The aim of this search is to find the strain along [0001] under uniaxial stress at which the band gap of Al3Ga2InN6 (P3m1) reaches 1.372 eV, within 0.010 eV. The question is answered with PBE+D3(BJ) calculations in CP2K 2026.2. The geometries were taken from an earlier relaxation with PBEsol. Runs can be carried out only at -3, -2, -1 and 0 %, so the answer has to be found among these settings.

The initial run is made at −1 % and gives 1.327 eV.
Because the result is too low and a single run cannot reveal the direction to take, a further calculation follows at 0 %. It gives 1.250 eV.
A straight line through the last two results reaches the target at about −1.6 %. The nearest available setting is −2 %, which gives 1.396 eV.
The closest result is that of −2 %, with 1.396 eV. It belongs to one of the two neighbouring settings −2 % and −1 %, whose results enclose the target of 1.372 eV without either falling within the tolerance. A straight line between them reaches the target at about −1.7 %.

Each of the runs mentioned above is listed in the table that follows, in the order of calculation.

```
strain (%)  band gap (eV)
−1                  1.327
0                   1.250
−2                  1.396
```